The biaxial strain in the (110) plane needed for a given volume per atom of RhRu3 (Cu3Au type)

The question here is at which biaxial strain in the (110) plane the volume per atom of RhRu3 (Cu3Au type) reaches 13.99 Å³, within 0.03 Å³. Calculations with PBEsol in the unnamed plane-wave code answer it. Keep in mind that we can only run the calculations at 0, +1, +2 and +3 %, so the answer has to be one of those settings.

The first run, at +2 %, gives 13.79 Å³.

The current result is too low, and stretching a crystal usually gives it more volume. Putting those two together, the next setting to try was +3 %. It gave 13.99 Å³.

This is close enough to the target of 13.99 Å³, and the search ends after two runs.